Finding the biaxial strain in the (0001) plane that gives AlGa4As4P (R3m) a target in-plane stress

At which biaxial strain in the (0001) plane does the in-plane stress of AlGa4As4P (R3m) reach 3.0 GPa, within 0.3 GPa? Calculations with PBEsol in VASP answer this. Calculations are available only at the following settings: -2, -1, +1 and +2 %.

Starting at −1 %, the run gives −1.7 GPa.

So far the result is too low. It is known that more stretching needs more tensile stress. The search therefore continues with +2 % and obtains 3.1 GPa.

After two runs, the setting +2 % gives 3.1 GPa and meets the target of 3.0 GPa.